Which of 12 crystals of space group Cmm2 has a minimum direct gap of 0.605 eV, within 0.080 eV? The minimum direct gap is calculated one candidate at a time with PBEsol in the unnamed code.

Earlier calculations give the formation energy for each candidate. These values are listed below.

<table>
<tr><th>candidate</th><th>formation energy (eV/atom)</th></tr>
<tr><td>Ba3ZrTi2O9</td><td>-3.28</td></tr>
<tr><td>SiGe2PbO8</td><td>-1.67</td></tr>
<tr><td>V2MoO8</td><td>-2.17</td></tr>
<tr><td>Zr2HfTiO8</td><td>-3.36</td></tr>
<tr><td>Mg2Sb3AsO12</td><td>-1.75</td></tr>
<tr><td>SiGe2SnO8</td><td>-1.94</td></tr>
<tr><td>Mg3Zn2Hg3Se8</td><td>-0.69</td></tr>
<tr><td>Zn2Hg3Pb3Se8</td><td>-0.30</td></tr>
<tr><td>Hf2SiGeO8</td><td>-2.77</td></tr>
<tr><td>Mg2TaSb3O12</td><td>-2.08</td></tr>
<tr><td>Ti2SiSnO8</td><td>-2.61</td></tr>
<tr><td>Ta2MoO8</td><td>-2.54</td></tr>
</table>

Among crystals of space group Cmm2, earlier results link a higher formation energy to a smaller minimum direct gap in most cases. We use this to choose.

First candidate: SiGe2PbO8. Result: 0.764 eV.

The result exceeds the target. We move to Mg3Zn2Hg3Se8, with a higher formation energy of -0.69 eV/atom, and get 0.575 eV.

This crystal is the one that was looked for.